The question is which pressure brings the lattice parameter a of ZrTiPb2O6 (P4/mmm) to 4.0890 Å, within 0.0030 Å. It is answered with LAK in VASP. The data set covers 0, 2.5, 5 and 7.5 GPa and no other settings.

The first run, at 0 GPa, gives 4.1086 Å. The value so far is too high. Since pressure usually shortens the lattice parameters, the next run uses 2.5 GPa. It gives 4.0889 Å. This is close enough to 4.0890 Å. The search is complete.